Target lattice parameter a of TaP (NiAs type): determination of the pressure

Target: a lattice parameter a of 3.2312 Å for TaP (NiAs type), within 0.0020 Å, set by pressure. Runs use PBEsol in GPAW. The accessible settings are limited to 0, 2.5, 5 and 7.5 GPa.

At 0 GPa, the first result is 3.2615 Å.

The current value is too high. It is known that pressure usually shortens the lattice parameters, so the search moves to 5 GPa and obtains 3.2300 Å.

This meets the target within the tolerance, and no further runs are needed.

Interpolated between runs, 3.2312 Å corresponds to about 4.81 GPa.